At which biaxial strain in the (001) plane does Co2Ir (C2/c) attain a mean nearest-neighbour distance of 2.540 Å, within 0.004 Å? PBE calculations in VASP address this. We considered exclusively the values -2.25, -1.5, -0.75 and 0 %.

At -2.25 %, the initial calculation yields 2.515 Å. The value so far is too low. Since stretching a crystal usually moves its atoms apart, the next run uses -1.5 % and gives 2.534 Å. Still short of the target after a step in the right direction, the search continues at -0.75 %, yielding 2.552 Å. No setting meets the tolerance. The target of 2.540 Å lies between the results for the neighbouring settings -1.5 % and -0.75 %, yet neither is close enough. The closest is -1.5 %, with 2.534 Å. A straight line between the two results reaches the target at about -1.25 %.